Target volume per atom of CaMgC2O6 (R-3): scan over pressure

We searched for the pressure that brought the volume per atom of CaMgC2O6 (R-3) to 9.790 Å³, within 0.040 Å³, using PBEsol calculations in VASP 6.6.1. Runs could be carried out only at 0, 3, 6 and 9 GPa.

At 6 GPa, the first calculation gave 10.031 Å³.

The value at that point was too high. Since pressure lowers the volume per atom, the next run used 9 GPa, which gave 9.790 Å³. This was within the tolerance, and the search ended there.